For CuSe (P6_3/mmc), the pressure is adjusted until the calculated lattice parameter a lies within 0.0050 Å of 3.8947 Å. All runs use PBEsol in GPAW. The set of permitted settings is restricted to 0, 3, 6 and 9 GPa.

The search begins at 0 GPa, where the value obtained is 3.9680 Å. It is known that pressure usually shortens the lattice parameters. With the present value too high, the next run uses 6 GPa and gives 3.8934 Å. The tolerance is met, and no further runs are needed. The search took two runs.